### Selecting one of the crystals that contain aluminium by its maximum zone-centre phonon frequency without LO shift

One at a time, candidates from 14 crystals that contain aluminium are calculated with PET-MAD-S 1.6 in UPET, until one shows a maximum zone-centre phonon frequency without LO shift of 569.7 cm⁻¹ within 20.0 cm⁻¹. For each candidate, the mean nearest-neighbour distance is already known from earlier calculations:

| candidate | structure | mean nearest-neighbour distance (Å) |
|---|---|---|
| Na8Al3InPb4 | P-6m2 | 3.1243 |
| KAlF4 | I-4m2 | 1.8676 |
| Al2GaIn2Sb5 | R3m | 2.7068 |
| Al2In3Sb3As2 | R3m | 2.6322 |
| Ti4AlSiN2 | P-6m2 | 2.2463 |
| AlRh7 | Fm-3m | 2.6805 |
| LaAl8Cu4 | I4/mmm | 2.6376 |
| Ti2TaAl10W3 | P4mm | 2.7094 |
| Al8As5P3 | Cm | 2.4072 |
| Al5Cu | I4/mcm | 2.5628 |
| AlCuBrN | I2_12_12_1 | 2.0186 |
| Sc2AlGaAs4 | P4/mmm | 2.6882 |
| AlIn4BN6 | P3m1 | 1.9377 |
| Al2O3 | R-3c | 1.8572 |

Earlier results for crystals that contain aluminium show that those with a larger mean nearest-neighbour distance mostly have a lower maximum zone-centre phonon frequency without LO shift. This guides the choice of the next candidate.

The search starts with AlRh7, whose maximum zone-centre phonon frequency without LO shift comes out as 275.6 cm⁻¹. The value falls short of the target. Next is Ti4AlSiN2, which has a smaller mean nearest-neighbour distance (2.2463 Å), and it gives 578.7 cm⁻¹. This is the crystal the search was looking for, found after two runs.